The aim here is to find the pressure that gives CaF2 (fluorite) a maximum zone-centre phonon frequency without LO shift of 348.41 cm⁻¹, within 4.00 cm⁻¹. I ran the calculations with PET-OMAD-S in UPET 0.3.1. Runs can be done at 0, 4, 8 and 16 GPa and at no other setting.

I started at 4 GPa, which gave 340.18 cm⁻¹. The value is too low, and one run alone does not show the direction. A second run at 0 GPa gave 316.93 cm⁻¹.

Wrong direction. On the other side, at 16 GPa, I got 394.71 cm⁻¹. A straight line through the last two runs reaches the target at about 6.5 GPa. The nearest setting available is 8 GPa, and it gave 359.77 cm⁻¹. No setting met the tolerance. The target of 348.41 cm⁻¹ lies between the results for 4 GPa and 8 GPa, which are neighbouring settings, but neither result is close enough. The closer of the two is 4 GPa, at 340.18 cm⁻¹. A straight line between the two results reaches the target at about 5.7 GPa.